The task is to find which of 11 crystals that contain molybdenum has a formation energy of -0.914 eV/atom, within 0.030 eV/atom. The formation energy is calculated with PET-OMat-S in UPET, one candidate at a time. For each candidate, the mean nearest-neighbour distance is already known from previous calculations, and the table below gathers them.

```
candidate,mean nearest-neighbour distance (Å)
CsLiMoS4 (F-43m),2.520
Zr2WMo3N6 (P3m1),2.199
Al4Ni2Ru2Mo (P3m1),2.425
GaMo4Te8 (F-43m),2.653
MoSn3S8 (R-3m),2.519
Ta2NbMoC3 (Pm),2.172
TiMoN (P3m1),2.087
NbMoAs4 (C2/m),2.752
TaNb3Mo2 (P-3m1),2.802
AlRu2Mo3 (P4/mmm),2.719
NbMoSi (P-62m),2.576
```

The choice is guided by what earlier results show for crystals that contain molybdenum: a larger mean nearest-neighbour distance usually comes with a higher formation energy.

1. For AlRu2Mo3, the first candidate, the calculation gives a formation energy of -0.027 eV/atom.
2. The result lies above the target. We therefore turn to a crystal with a smaller mean nearest-neighbour distance, namely TiMoN (2.087 Å), and obtain -0.898 eV/atom.

With this, the crystal that matches the target of -0.914 eV/atom has been found.